Runs with PET-MAD-S 1.6 in UPET are used to determine the strain along [010] under uniaxial stress at which Si3Ge3SnC (Cm) has a volume per atom of 19.54 Å³, within 0.01 Å³. The settings open to calculation are limited to -1.5, -0.75, 0, +0.75 and +1.5 %.

Starting at 0 %, the result is 19.49 Å³. At this stage the result is too low. It is known that stretching a crystal usually gives it more volume, so the search moved to +0.75 %, which gave 19.55 Å³. This lies within the tolerance, so the search ends here.